For Ga4In2As5P (Pm), the lattice parameter a depends on the share of As replaced by Sb. Runs with PBE in VASP 6.6.1 are used to find where it equals 7.60 Å, within 0.02 Å. Calculations can be run only at the settings 0, 20, 60, 80 and 100 %.

The search starts at 100 %, where the value is 7.65 Å. With the first run at the edge of the range and its value too high, one side of the range is closed. The next run is at 60 %. Its value is 7.47 Å. A linear estimate from the last two runs puts the target near 89 %. We run at 80 %, the closest available setting, and obtain 7.57 Å. The search therefore finds no suitable setting. The target of 7.60 Å lies between the results of the adjacent settings 80 % and 100 %. Both lie outside the tolerance. The closer one is 80 %, which yields 7.57 Å. Interpolating linearly between the two gives about 87 %.